For LaCu2 (P6/mmm), the thickness of a film with (11-20) faces is varied until the density of states near the Fermi level equals 1.05 states/eV per atom within 0.01 states/eV per atom. Each run is a PBE+D4 calculation in CP2K 2026.2. Structural relaxation was done separately, with PBEsol, prior to these calculations. Only the settings 4.3, 6.4, 8.5 and 10.7 Å can be run.

A first calculation at 6.4 Å returns 0.89 states/eV per atom. The result is below the target. A second run at 8.5 Å is needed to see which way to go, and it gives 0.83 states/eV per atom. Wrong direction. Next: 4.3 Å, on the opposite side. Result: 1.04 states/eV per atom. This satisfies the tolerance, so no further runs are needed. Total: three runs.